Among 14 crystals that contain hafnium, we searched for one with a Debye temperature of 596.0 K to within 10.0 K. Each candidate was calculated in turn with PBEsol as implemented in VASP. The candidates and their known mean atomic mass are listed below.

| candidate | mean atomic mass (u) |
|---|---|
| Hf3GeO8 (R-3) | 61 |
| SrHf2PbO6 (P4/mmm) | 75 |
| Hf2CoPd (Heusler) | 131 |
| MgHf2O5 (Cmcm) | 58 |
| HfIr2 (cubic Laves) | 188 |
| Y2HfB6 (R-3m) | 47 |
| HfMoN2F2 (P-4m2) | 57 |
| ZrHfB2 (P4/mmm) | 73 |
| HfPdRuSi2 (I-4m2) | 88 |
| ZrHfN2 (C2/m) | 74 |
| HfNiSi (half-Heusler) | 88 |
| ZrHfS4 (P2_1/m) | 66 |
| Hf2CN4 (P-3m1) | 61 |
| HfNbMo2N4 (P3m1) | 65 |

In earlier results for crystals that contain hafnium, crystals whose mean atomic mass is higher mostly have a lower Debye temperature. We rely on this trend when selecting candidates.

1. For the first candidate, ZrHfS4, the Debye temperature came out as 333.9 K.
2. Since the value was below the target, we chose a crystal with a lower mean atomic mass. The choice was Y2HfB6, at 47 u, which gave 765.8 K.
3. A straight line through the last two results puts the target at a mean atomic mass of about 54 u. Of the remaining candidates, HfMoN2F2 comes nearest, at 57 u, and it gave 462.1 K.

The search ended without a match. Given the results so far and the rule that guided the search, the wanted crystal should have a mean atomic mass between 47 u and 57 u. None of the untried candidates falls within this interval. The closest result was that of HfMoN2F2, at 462.1 K.